Adjusting pressure to reach a target volume per atom in Sr2CaHf2O7 (I4mm)

Calculations at the PBE level in VASP are used here to find at which pressure the volume per atom of Sr2CaHf2O7 (I4mm) equals 14.35 Å³, within 0.02 Å³. At present, the calculations can be carried out at 0, 1.5, 3 and 4.5 GPa only.

A first run at 0 GPa comes out at 14.64 Å³.

So far the result is too high. It is known that pressure lowers the volume per atom. Following this, the search moves to 1.5 GPa and obtains 14.48 Å³.

A straight line through the last two runs reaches the target at about 2.7 GPa. The nearest available setting is 3 GPa, which gives 14.34 Å³.

With this result inside the tolerance, no further runs are needed.